At which pressure does the volume per atom of SrMnSi2 (I4/mmm) come to 19.029 Å³, to within 0.100 Å³? We answer this question with PBE calculations in VASP. The admissible settings for a run are 0, 2, 4 and 8 GPa. No other values can be treated.

A first calculation at 0 GPa gives a value of 21.331 Å³. Because pressure lowers the volume per atom, a result that is too high tells us on which side of the current setting to look. The next run uses 2 GPa and yields 20.638 Å³. From a linear estimate based on the last two runs, the target should be reached at about 6.6 GPa. The run at 8 GPa, the nearest possible setting, gives 19.014 Å³. This value is close enough to 19.029 Å³, and the search is complete after three runs.